The search covers 9 crystals of three elements. Target: a mean nearest-neighbour distance of 2.33 Å, tolerance 0.03 Å. Each candidate is calculated separately with PET-OMAD-S+D3(BJ) in UPET 0.3.1.

Each candidate's mean atomic mass is available in advance, as listed:

```json
[
  {"candidate": "Al4GaP5", "structure": "Cm", "mean atomic mass (u)": 33.25},
  {"candidate": "TaVO5", "structure": "P2_1/m", "mean atomic mass (u)": 44.56},
  {"candidate": "AlB5As6", "structure": "P-6m2", "mean atomic mass (u)": 44.21},
  {"candidate": "GaAlAs2", "structure": "P3m1", "mean atomic mass (u)": 61.64},
  {"candidate": "Zn2SeS", "structure": "P3m1", "mean atomic mass (u)": 60.45},
  {"candidate": "AlB2N3", "structure": "Amm2", "mean atomic mass (u)": 15.10},
  {"candidate": "HfMoO5", "structure": "Pm", "mean atomic mass (u)": 50.63},
  {"candidate": "ZnSO4", "structure": "Pnma", "mean atomic mass (u)": 26.91},
  {"candidate": "Si5GeC4", "structure": "I-4", "mean atomic mass (u)": 26.11}
]
```

Guide for crystals of three elements: a higher mean atomic mass mostly means a larger mean nearest-neighbour distance, according to earlier results.

First run: ZnSO4, giving 1.56 Å. Since the value falls short of the target, GaAlAs2 is chosen next for its higher mean atomic mass of 61.64 u. Result: 2.43 Å. From a straight line through the two latest results, the target corresponds to a mean atomic mass of about 57.65 u. The next candidate is Zn2SeS, at 60.45 u, with a result of 2.33 Å. This crystal is the one sought. The search is complete.